Tuning the density of Nb2O5 (Cmmm) by strain along [001] under uniaxial stress

The task in this entry is to find the strain along [001] under uniaxial stress at which the density of Nb2O5 (Cmmm) comes to 4.51 g/cm³, with a tolerance of 0.01 g/cm³. I use PBEsol in the unnamed plane-wave code. I can only run calculations at the following settings: -1, 0, +1 and +2 %.

At 0 % the result is 4.59 g/cm³. I next try +1 %, because the current value is too high and stretching a crystal usually lowers its density. The run gives 4.55 g/cm³.

The linear estimate through the last two points is +2.0 %. Taking the nearest available setting, +2 %, I obtain 4.51 g/cm³. This result lies close enough to 4.51 g/cm³, and the search ends after three runs.